Dependence of the shortest interatomic distance of La5Si3 (P6_3/mcm) on the pressure

This section determines the pressure that brings the shortest interatomic distance of La5Si3 (P6_3/mcm) to 3.024 Å, to within 0.003 Å, using PBEsol as implemented in the unnamed plane-wave code. Calculations are available only at the settings -2, -1, 0, 0.3, 0.7, 1.5, 3, 5, 7.5 and 10 GPa.

Starting at 0 GPa, the calculation produces 3.044 Å.

At this stage the value was too high. It is known that pressure usually brings the atoms closer together. The search therefore turned to 0.3 GPa, and the result was 3.040 Å.

The last two results, joined by a straight line, point to about 1.50 GPa. Since the nearest available setting is 1.5 GPa, the next run is made there. It gives 3.026 Å.

The result falls within the tolerance, which ends the search after three runs.